Effective electron mass among crystals of space group I-42m that contain selenium

The task is to find, among 8 crystals of space group I-42m that contain selenium, one with an effective electron mass of 0.138 mₑ, within 0.010 mₑ. Candidates are calculated one by one with PBE in GPAW. For each candidate, the band gap is known from earlier calculations. The table shows these values.

```
candidate   band gap (eV)
Li3PSe4              1.87
Ca2GaCuSe4           0.79
ScZn2CuSe4           1.28
BaLi2SnSe4           1.61
Zn2AlCuSe4           0.82
GaInTl2Se4           0.64
NaMn2InSe4           1.38
CaIn2Se4             1.05
```

Earlier results for crystals of space group I-42m that contain selenium show that a larger band gap mostly goes with a larger effective electron mass. This guides the choice among these candidates.

First comes NaMn2InSe4. The calculated effective electron mass is 0.404 mₑ. This is too high. The next candidate should have a smaller band gap. CaIn2Se4, at 1.05 eV, gives 0.186 mₑ. The result is above the target, so we pick a crystal with a smaller band gap. This is Zn2AlCuSe4, with 0.82 eV. It yields 0.097 mₑ. The range from 0.82 eV to 1.05 eV is where the wanted band gap should lie. That range follows from the results so far and the rule that guided the search. It contains no untried candidate. The closest result was 0.097 mₑ, for Zn2AlCuSe4. The search ends here without a match.